The aim is to find the biaxial strain in the (010) plane at which the band gap of InS (C2/m) reaches 1.14 eV, within 0.01 eV. Calculations with G0W0@PBE in VASP are used. Before the calculations, each structure was relaxed with PBE+D3(BJ). Runs can be made at 0, +1, +2 and +3 % and at no other settings.

We start at 0 % and obtain 1.32 eV. With the value of the first run too high at the extreme setting, the search can proceed in one direction only. It continues with +2 %, giving 1.21 eV. A linear estimate from the last two runs gives about +3.3 %. The closest setting available is +3 %, which yields 1.13 eV. This satisfies the target within tolerance, and the search ends.